**Selection from crystals that contain iridium by density of states near the Fermi level**

Among 11 crystals that contain iridium, one with a density of states near the Fermi level of 0.22 states/eV per atom within 0.02 states/eV per atom is searched for. Each candidate is calculated in turn with r2SCAN+rVV10 using VASP 6.6.1. Prior to these calculations, the structures had been relaxed with r2SCAN. Known values of the mean atomic mass for all candidates are as follows.

| candidate | mean atomic mass (u) |
|---|---|
| AlCu2Ir (R3m) | 86.57 |
| Al3Cu2Ir (Cmmm) | 66.71 |
| CoIrSi2 (Pmn2_1) | 76.83 |
| YCoIr4 (Cmmm) | 152.79 |
| IrO2 (rutile) | 74.74 |
| Hf2Ir (I4/mcm) | 183.07 |
| Ba2IrO4 (I4/mmm) | 75.84 |
| CoPtIr2Si4 (Pm) | 93.85 |
| IrGe (Pnma) | 132.43 |
| Al3Cu2Ir (Fmm2) | 66.71 |
| AlCuIr (Imma) | 94.25 |

In choosing among the candidates, use is made of the observation that, for crystals that contain iridium, a higher mean atomic mass mostly goes with a higher density of states near the Fermi level. CoIrSi2 is calculated first, giving 0.35 states/eV per atom. Too high. A lower mean atomic mass is chosen next, that of Al3Cu2Ir (Cmmm) (66.71 u), which yields 0.23 states/eV per atom. The crystal sought is thus identified after two runs.